The aim is to find the share of Bi replaced by As that brings the lattice parameter b of BaMg2Bi2 (P-3m1) to 4.6443 Å, to within 0.0200 Å. Calculations use PBEsol in ABINIT. The available settings are 0, 25, 50, 75 and 100 %, and runs are limited to these.

First, at 75 %: 4.5662 Å. This lies below the target. A second run at 25 % sets the direction and gives 4.7673 Å.

Linearly, the last two runs point to about 56 %. Running at 50 %, the nearest available, yields 4.6543 Å. The target of 4.6443 Å is thus met within the tolerance after three runs.